Among 14 crystals that contain zinc, one with a band gap of 1.9 eV, within 0.1 eV, is sought. Calculations use PBE in GPAW, one candidate per run. Geometries come from an earlier relaxation with PBEsol. Candidates and their mean atomic mass, known beforehand:

| candidate | mean atomic mass (u) |
|---|---|
| Mn2Zn4FePt (Pmmm) | 77.79 |
| MgZnSi2N4 (P2_1) | 25.24 |
| Zn2Cd3Se2S3 (Cm) | 72.21 |
| MgZn4CdO6 (P3) | 41.19 |
| MgZnCd2Se4 (P3m1) | 78.80 |
| Na2ZnSnO4 (C222_1) | 36.76 |
| TiZn2Pd (P4/mmm) | 71.26 |
| MgZnSi2O6 (R3) | 24.18 |
| TiZnCu2S4 (I-42m) | 46.07 |
| Lu6ZnInC2 (P4/mmm) | 125.40 |
| ZnO (wurtzite) | 40.69 |
| La2Zn3Ni4Ge3 (P6/mmm) | 77.22 |
| Zn2Sn3O8 (C2/m) | 47.30 |
| ZnS (rock salt) | 48.72 |

For crystals that contain zinc, earlier results link a higher mean atomic mass to a smaller band gap in most cases. This trend guides which candidate comes next.

1. First run: Zn2Sn3O8, giving 1.5 eV.
2. ZnO follows, chosen for its lower mean atomic mass of 40.69 u. Result: 0.8 eV.
3. The result for ZnO moved away from the target, against the rule of thumb. Mean atomic mass is not the only factor. MgZnSi2O6 follows, chosen for its lower mean atomic mass of 24.18 u. Result: 4.6 eV.
4. Linear estimate: mean atomic mass near 35.91 u. The nearest remaining candidate, Na2ZnSnO4 at 36.76 u, gives 1.8 eV.

This is close enough to 1.9 eV. The crystal sought has been found after four runs.